# Which biaxial strain in the (010) plane yields the wanted minimum direct gap in AlAgO2 (Pna2_1)

Which biaxial strain in the (010) plane gives AlAgO2 (Pna2_1) a minimum direct gap of 0.96 eV? A deviation of up to 0.01 eV is accepted. The minimum direct gap is calculated with PBEsol in VASP. Calculations can be done for -2.4, -1.2, 0, +1.2 and +2.4 % and for no other setting.

The first run, at -2.4 %, gives 1.06 eV. The value from the first run is too high. That run used an extreme setting, so every remaining setting lies on one side. We try -1.2 % next and get 1.01 eV. By a linear estimate, the target lies at about 0.0 %. The closest available setting is 0 %, and it gives 0.96 eV. This meets the target, 0.96 eV, within the tolerance. The search took three runs.